Screening crystals of space group I4_1/a that contain oxygen for a given formation energy

The aim is to find, among 11 crystals of space group I4_1/a that contain oxygen, a crystal with a formation energy of -2.1965 eV/atom, to within 0.0500 eV/atom. Each candidate is calculated in turn with HSE06 in VASP 6.6.1.

Each candidate's mean atomic mass is known in advance. The table gives it.

```
candidate  mean atomic mass (u)
CaWO4                        48
ZrSnO4                       46
ScNbO4                       34
YVO4                         34
RbReO4                       56
LuVO4                        48
YNbO4                        41
LuNbO4                       55
NbBiO4                       61
BaMoO4                       50
ZrGeO4                       38
```

Earlier results for crystals of space group I4_1/a that contain oxygen show that those with a higher mean atomic mass mostly have a higher formation energy. I use this to guide the choice.

I start with ScNbO4, which gives -3.2410 eV/atom. Too low. I pick LuNbO4, with a higher mean atomic mass of 55 u, and get -3.3142 eV/atom. The run for LuNbO4 goes against the tendency. Other factors besides the mean atomic mass matter. Since the value falls short, I move to a higher mean atomic mass and choose NbBiO4 (61 u). The result is -2.1755 eV/atom. This is the crystal I was looking for, so the search ends here.